We looked for the pressure at which the phonon-limited resistivity at 300 K of HfC (rock salt) comes to 12.76 μΩ cm, allowing a tolerance of 0.10 μΩ cm. Each run used PBEsol in the unnamed code. Calculations are available only at the following settings: 0, 4, 8 and 16 GPa.

Starting from 8 GPa, the first result is 12.31 μΩ cm. The result lies below the target. To learn which way to move, a second run was made at 4 GPa, and it gives 12.79 μΩ cm. The search is finished: the result lies within the tolerance, reached in two runs.